## Finding the pressure that gives AlGaNi6 (P4/mmm) the right lattice parameter a

Calculations with PBEsol in GPAW are used to track down the pressure at which the lattice parameter a of AlGaNi6 (P4/mmm) comes to 3.5206 Å, allowing a margin of 0.0010 Å. Runs are available at 0, 1.5, 3 and 4.5 GPa and at no other settings.

The search begins at 0 GPa, where the result is 3.5295 Å.

It is known that pressure usually shortens the lattice parameters. Since the value found so far is too high, the search shifts accordingly to 1.5 GPa, where the result is 3.5211 Å.

With that, the target of 3.5206 Å is met within the tolerance, and two runs turned out to be enough.